Finding the share of Sc replaced by Pb that gives ScS (rock salt) a chosen lattice parameter a

The share of Sc replaced by Pb is adjusted until the lattice parameter a of ScS (rock salt) lies within 0.04 Å of 5.59 Å. Each run uses PBEsol as implemented in Quantum ESPRESSO 7.5. The available runs cover the settings 0, 25, 50, 75 and 100 %. No other setting can be run.

Starting at 100 %, the calculation returns 5.90 Å. The first run was made at an extreme setting. Its result was too high. This left only the settings on one side as candidates. The next choice was 50 %, which gave 5.57 Å. The result meets the target of 5.59 Å within the tolerance. No further run is needed, and the search ends after two runs.